The aim is to find the biaxial strain in the (100) plane at which MgZnO2 (Pmma) has a minimum direct gap of 2.296 eV, to within 0.007 eV. Each run uses PBE+D3(BJ) in CP2K 2026.2. Calculations are available only at -2, -1, 0, +1 and +2 %.

Run one is made at −1 % and gives 2.255 eV. A second point is needed, as the first is too low and says nothing about the trend. At +1 % the value is 2.182 eV.

A linear estimate from the last two results puts the target near −2.1 %. The closest setting available, −2 %, gives 2.291 eV. The search ends here, after three runs. The result is within the tolerance.